Calculations with PBE, run in GPAW, were set up to find the pressure at which the mean nearest-neighbour distance of Rb4PdPtF12 (R-3m) reached 2.1922 Å, give or take 0.0030 Å. Only a fixed set of settings was available for the simulations: 0, 1.5, 3 and 6 GPa.

The initial run was made at 0 GPa and gave 2.2137 Å. The value so far was too high. Since pressure usually brings the atoms closer together, the next run used 3 GPa, which gave 2.1777 Å. Drawing a straight line through the two latest results suggested about 1.8 GPa. The nearest setting, 1.5 GPa, gave 2.1927 Å. The value was within the tolerance of the target, which ended the search after three runs.